# The maximum atomic spin moment of MnTe (NiAs type) as a function of the biaxial strain in the (0001) plane

Using SIESTA with LDA, we search for the biaxial strain in the (0001) plane at which the maximum atomic spin moment of MnTe (NiAs type) comes to 4.055 μB within 0.005 μB. The geometries were taken from an earlier relaxation carried out with PBE. Runs are only possible at the following settings: -3, -2, -1 and 0 %.

We start at -3 %, which gives 3.979 μB. With the first run already at an end of the range and its value too low, there was just one direction left to go. Moving that way to -1 % gave 4.041 μB. The last step went the right way but not far enough, so we continue to 0 %. It gives 4.067 μB. This search finds no suitable setting. The closest result is 4.067 μB, from 0 %, and it belongs to the neighbouring pair -1 % and 0 %, whose results lie on either side of the target of 4.055 μB without either being within the tolerance. A straight line between them reaches the target at roughly -0.5 %.